Searching among crystals of space group R3m for a given density

Which of 12 crystals of space group R3m has a density of 5.916 g/cm³, to within 0.090 g/cm³? To answer this, the density is calculated for one candidate at a time, with r2SCAN+D3(BJ) in VASP 6.6.1. The mean atomic mass is already known for every candidate and is listed in the table below.

| candidate | mean atomic mass (u) |
|---|---|
| AlInSbP | 73.6 |
| InBiS3 | 84.0 |
| TaTeS | 113.5 |
| GaS | 50.9 |
| GePbAs2 | 107.4 |
| BiSbS3 | 85.4 |
| SbAsTe2Se | 106.2 |
| GaTe | 98.7 |
| GaSe | 74.3 |
| SnTeS | 92.8 |
| Mg2PBr | 39.9 |
| Sc4SbAs3Te4Se8 | 83.4 |

The choice is guided by earlier results for crystals of space group R3m, in which those with a higher mean atomic mass mostly have a higher density as well. First, GaSe is calculated, giving 5.046 g/cm³. As the result lies below the target, the next choice is BiSbS3, with a higher mean atomic mass of 85.4 u. It gives 5.643 g/cm³. From the last two results, a straight line suggests a mean atomic mass of about 90.5 u. The remaining candidate closest to this is SnTeS (92.8 u), giving 5.779 g/cm³. The last two results, taken on a straight line, point to a mean atomic mass of about 100.3 u. We therefore take GaTe, whose mean atomic mass of 98.7 u is nearest, and obtain 5.398 g/cm³. This goes against the rule of thumb: GaTe lies further from the target than before. Mean atomic mass is therefore not all that matters, and we carry on. Since the value falls short of the target, the next candidate should have a higher mean atomic mass. This is GePbAs2, at 107.4 u, which yields 5.899 g/cm³. The result for GePbAs2 is 5.899 g/cm³, which meets the target of 5.916 g/cm³. This took five runs.